I wanted to find the biaxial strain in the (010) plane at which FeRuS4 (P2/m) had a minimum direct gap of 0.98 eV, to within 0.01 eV, and ran PBEsol calculations in VASP to find it. The calculations could only be run at 0, +0.5, +1 and +1.5 %.

I started at +1 %, which gave 0.95 eV. The result fell short of the target, and I did not yet know which way to go, so I ran +0.5 % next to find out. It gave 0.99 eV. Since that was close enough to 0.98 eV, no further runs were needed. By interpolation between the runs, the value of exactly 0.98 eV corresponded to roughly +0.625 %.